**Which pressure gives Hg2PF (R3m) the wanted change in volume per atom**

The aim is to find the pressure at which Hg2PF (R3m) has a change in volume per atom of -24.73 %, to within 0.60 %. Calculations use PBEsol in Quantum ESPRESSO. Runs are possible only at 1.5, 3, 4.5 and 6 GPa, so the answer is limited to these settings.

The search begins at 4.5 GPa, which gives -23.40 %. Too high, but a single run does not tell us the direction. At 1.5 GPa the result is -4.01 %. Since the last step moved away from the target, we try 6 GPa on the other side. The result is -25.02 %. This is within the tolerance, so the search stops here.